This memo describes a search for the biaxial strain in the (100) plane at which WSeS (Cm) has a minimum direct gap of 1.38 eV, within 0.01 eV. Each run is a calculation with PBE+D3(BJ) in VASP. Only the settings -1.6, -0.8, 0, +0.8 and +1.6 % can be used for the calculations.

We start at +1.6 %, which gives 1.40 eV. The starting setting sat at the edge of what is available, and the value it produced is too high. That leaves only settings on one side. Running 0 % next gives 1.34 eV. A linear estimate from the last two runs puts the target at about +1.07 %. We run the nearest available setting, +0.8 %, and get 1.38 eV. That is within the accepted range of the target, so the search finishes here.